Which of the crystals that contain strontium has the formation energy we need

I looked for one of 12 crystals that contain strontium with a formation energy of -3.010 eV/atom within 0.100 eV/atom, calculating the candidates one by one with PBEsol in Quantum ESPRESSO 7.5.

Here are the mean nearest-neighbour distances of the candidates, as known from previous calculations:

| candidate | structure | mean nearest-neighbour distance (Å) |
|---|---|---|
| Sr2HfPbO6 | Pmm2 | 2.1662 |
| Sr2RuSnO6 | P4/mbm | 2.1155 |
| SrAl2 | P6/mmm | 2.9060 |
| Sr2HfTiO6 | P4/mbm | 2.1035 |
| BaSrHfSnO6 | F-43m | 2.2250 |
| Sr2NbAlO6 | P4/mmm | 2.0776 |
| CsSrCl3 | Cmcm | 2.9690 |
| SrMgF4 | P4/nmm | 2.2987 |
| Sr4Te3Se | Pm-3m | 3.2580 |
| Sr2TiMoO6 | P4/mmm | 2.1023 |
| SrHgAsBr | Pmm2 | 2.8090 |
| Sr2SbF | P4/mmm | 2.7596 |

Earlier results for crystals that contain strontium show that those with a larger mean nearest-neighbour distance mostly have a higher formation energy, and I used that to guide the choice. The first candidate was Sr2RuSnO6, with a formation energy of -2.088 eV/atom. That is too high, so the next candidate had a smaller mean nearest-neighbour distance: Sr2TiMoO6, at 2.1023 Å. It gave -2.905 eV/atom. Being above the target, this pointed towards a smaller mean nearest-neighbour distance, so I took Sr2NbAlO6 next, with a mean nearest-neighbour distance of 2.0776 Å, and got -3.067 eV/atom. This crystal fits the target, so no further candidates needed checking.